**Screening crystals of space group Pmm2 that contain tellurium by formation energy**

The question is which of 12 crystals of space group Pmm2 that contain tellurium has a formation energy of -0.152 eV/atom, within 0.020 eV/atom. The formation energy is calculated with rVV10 in the unnamed code, one candidate at a time.

The mean atomic mass of every candidate is already known and is listed below.

<table>
<tr><th>candidate</th><th>mean atomic mass (u)</th></tr>
<tr><td>TiWMo2Te8</td><td>120</td></tr>
<tr><td>WTe3O12</td><td>47</td></tr>
<tr><td>WMo3Te8</td><td>124</td></tr>
<tr><td>TiTaMo2Te8</td><td>120</td></tr>
<tr><td>TlSbTeS</td><td>121</td></tr>
<tr><td>KSbTeS</td><td>80</td></tr>
<tr><td>TiReMo2Te8</td><td>121</td></tr>
<tr><td>TiNbMo2Te8</td><td>113</td></tr>
<tr><td>PtMo3Te8</td><td>125</td></tr>
<tr><td>TiPtMo2Te8</td><td>121</td></tr>
<tr><td>Cd4Te2SeS</td><td>102</td></tr>
<tr><td>Mo3SnTe8</td><td>119</td></tr>
</table>

For crystals of space group Pmm2 that contain tellurium, earlier calculations indicate that where the mean atomic mass is higher, the formation energy is mostly higher as well. This trend steers the search.

The first candidate is TiNbMo2Te8, with a calculated formation energy of -0.290 eV/atom. The value is too low, which points to a higher mean atomic mass. The next choice, PtMo3Te8 at 125 u, yields -0.096 eV/atom. To bring the result down, a crystal with a lower mean atomic mass is needed, and TiTaMo2Te8, with a mean atomic mass of 120 u, gives -0.259 eV/atom. Following a straight line through the last two results, the target should lie at a mean atomic mass of about 123 u. The nearest candidate still available is WMo3Te8, with 124 u, and it gives -0.128 eV/atom. Since the result lies above the target, the next candidate should have a lower mean atomic mass. The crystal TlSbTeS, with 121 u, gives -0.156 eV/atom. This meets the target of -0.152 eV/atom within the tolerance, so this crystal is the match, after five runs.